**Selection of a crystal by Young's modulus from crystals that contain strontium**

Which of 9 crystals that contain strontium has a Young's modulus of 237 GPa, within 6 GPa? The Young's modulus is calculated with MACE-MPA-0 in MACE, one candidate at a time.

The table lists the formation energy of every candidate, taken from earlier calculations.

| candidate | structure | formation energy (eV/atom) |
|---|---|---|
| SrLiNb2O6 | Cmmm | -2.73 |
| Sr2HfSiO6 | Fm-3m | -3.27 |
| SrSiGePbO6 | Pmmm | -2.14 |
| SrCaMg2O8 | P-1 | -1.93 |
| Sr3NbGaO7 | I4mm | -2.80 |
| BaSrLaRuO6 | R3 | -2.51 |
| Sr3Ti2RuO9 | P-3m1 | -2.84 |
| Sr4CuAgO8 | C2/m | -1.83 |
| Sr2LiReO6 | Fm-3m | -2.48 |

The search is guided by earlier results for crystals that contain strontium, in which a higher formation energy mostly came with a lower Young's modulus. For Sr2LiReO6, the first candidate, the Young's modulus is 123 GPa. Below target, so the next candidate is Sr2HfSiO6, with a lower formation energy of -3.27 eV/atom. It gives 285 GPa. The last two results define a straight line that reaches the target at a formation energy of about -3.04 eV/atom. The next candidate, Sr3Ti2RuO9 (-2.84 eV/atom), gives 210 GPa. After three runs, the search stops without a result. The target was 237 GPa. The results and the search rule place the formation energy of the wanted crystal between -3.27 eV/atom and -2.84 eV/atom, and none of the remaining candidates has a formation energy in this interval. The nearest value came from Sr3Ti2RuO9, at 210 GPa.